Calculations with N12 in VASP, one candidate at a time, look for a band gap of 0.887 eV within 0.060 eV among 13 crystals that contain phosphorus. Known mean nearest-neighbour distances of the candidates, taken from earlier calculations, are listed below.

```
candidate,mean nearest-neighbour distance (Å)
BaMg2P2 (P-3m1),2.7079
ZnSnP2 (I-42d),2.3992
Mg2PN3 (Cmc2_1),1.7616
In3AuP2Te2 (P-4m2),2.6167
In6Bi2Sb3P (Cm),2.7476
Al3As2P (Imm2),2.3746
CaMn2P2 (P-3m1),2.3441
In6Sb3As2P (Cm),2.6523
LiIn3P2Te2 (P-4m2),2.6107
ZnSnSbP (Cc),2.4719
NaIn3P2Te2 (P-4m2),2.6686
Zn2Si2As3P (C2),2.3072
Ga2In2AsP3 (Pmm2),2.4223
```

Among crystals that contain phosphorus, those with a larger mean nearest-neighbour distance have mostly had a smaller band gap in earlier results, which guides the search. For Al3As2P, the first candidate, band gap is 1.481 eV. The value is above the target, so the next candidate has a larger mean nearest-neighbour distance. This is ZnSnSbP (2.4719 Å), which gives 0.292 eV. A straight line through the last two results gives a mean nearest-neighbour distance of about 2.4232 Å. The nearest candidate left, Ga2In2AsP3 with 2.4223 Å, gives 0.843 eV. Close enough to 0.887 eV, so this is the crystal sought.